## Zr4CuAg (C2/m): matching a target mean nearest-neighbour distance by adjusting the biaxial strain in the (010) plane

We want to find the biaxial strain in the (010) plane that brings the mean nearest-neighbour distance of Zr4CuAg (C2/m) to 2.941 Å, give or take 0.001 Å, using r2SCAN in VASP 6.6.1. Runs can be done at 0, +0.75, +1.5 and +2.25 %, but not at any setting in between or beyond.

At 0 %, the first result is 2.911 Å. The value we have is too low, and we know that stretching a crystal usually moves its atoms apart. That points us to +0.75 %. This run gives 2.921 Å. A linear estimate from the last two runs points to about +2.25 %. We use +2.25 %, the nearest setting we can run, and obtain 2.941 Å. That meets the target of 2.941 Å. The search is complete after three runs.